This section reports on a search among 12 crystals that contain tellurium for one with a minimum direct gap of 1.51 eV, with a tolerance of 0.07 eV. Each candidate is calculated in turn with PBEsol in SIESTA 5.4.2.

The formation energy of each candidate is known from earlier calculations and is listed below.

```
candidate	structure	formation energy (eV/atom)
Ca4TeSe3	Pm-3m	-2.03
GeSn2Te2S	P3m1	-0.29
CaAgTeF	P4/nmm	-1.94
Mg4Te3Se	R3m	-0.90
Pb4TeSeS2	C2/m	-0.56
Ge3SnTe4	Cm	-0.15
Cd4Te2SeS	Cm	-0.43
Sc2GeTe4	I-4m2	-0.84
ZnGa2Te4	I-4	-0.31
Mg3HgTe2S2	P3m1	-0.87
HgZnTe2	P-4m2	-0.19
Hf2TeN2	Immm	-1.67
```

For crystals that contain tellurium, a higher formation energy has mostly been accompanied by a smaller minimum direct gap in earlier results. This relation is used to direct the search.

The first candidate is Pb4TeSeS2, whose minimum direct gap comes out as 0.40 eV. As the value is too low, the search moved to a lower formation energy, taking Hf2TeN2 (-1.67 eV/atom). The outcome was 0.71 eV. The result lies below the target. Accordingly, Ca4TeSe3 was selected, whose formation energy of -2.03 eV/atom is lower. Its calculation yielded 1.95 eV. Joining the last two results by a straight line gives a formation energy of about -1.90 eV/atom for the target. Among those left, CaAgTeF (-1.94 eV/atom) is nearest, and its result was 1.48 eV. This crystal meets the requirement, and the search is accordingly closed.